## Finding the biaxial strain in the (001) plane at which CoNi5 (C2/m) reaches a target density

The task is to find the biaxial strain in the (001) plane at which CoNi5 (C2/m) has a density of 9.66 g/cm³, to within 0.03 g/cm³. Each run uses PBEsol in VASP 6.6.1. Runs can only be done at -2, -1, 0, +1 and +2 %. Nothing in between is available.

Starting at 0 %, the calculation returns 9.41 g/cm³. We know that stretching a crystal usually lowers its density. With the value so far too low, the next setting to try is -1 %. It gives 9.55 g/cm³. A straight line through the last two runs reaches the target at about -1.8 %. The nearest available setting is -2 %, which gives 9.68 g/cm³. The search ends at -2 %, where the value of 9.68 g/cm³ meets the target of 9.66 g/cm³.